## Finding the strain along [100] under uniaxial stress that gives NbS2Cl2 (C2/m) a chosen effective electron mass

The question now is at which strain along [100] under uniaxial stress the effective electron mass of NbS2Cl2 (C2/m) reaches 1.988 mₑ, to within 0.020 mₑ. I answer it with GLLB-SC calculations in GPAW 26.7.0. The crystal structures had been relaxed beforehand with a different method, r2SCAN+D3(BJ). The runs I have available cover -2.4, -1.6, -0.8 and 0 % and nothing in between.

I begin at 0 %, which gives 1.914 mₑ. Since the first run sat at the edge of the range and fell short, I can only move in one direction. I take -1.6 % and obtain 2.174 mₑ. If the value changed linearly, the target would be reached at about -0.46 %. The closest available setting is -0.8 %. It gives 1.988 mₑ. This is near enough to 1.988 mₑ, and the search is finished.